**Biaxial strain in the (001) plane as a means to set the volume per atom of SiO2 (C222_1)**

Using LAMMPS with Tersoff, we search for the biaxial strain in the (001) plane that brings the volume per atom of SiO2 (C222_1) to 15.86 Å³ within 0.02 Å³. The accessible settings are restricted to -1, -0.5, 0, +0.5 and +1 %.

A first calculation at 0 % yields 15.70 Å³.

With the value too low, the next step follows from physics: stretching a crystal usually gives it more volume. Hence +1 %, giving 15.90 Å³.

The target falls between 0 % and +1 %. The intermediate setting +0.5 % gives 15.80 Å³.

No setting meets the target of 15.86 Å³. It lies between the results for the neighbours +0.5 % and +1 %, both outside tolerance. +1 % comes closest, at 15.90 Å³, and a straight line between the two gives about +0.80 %.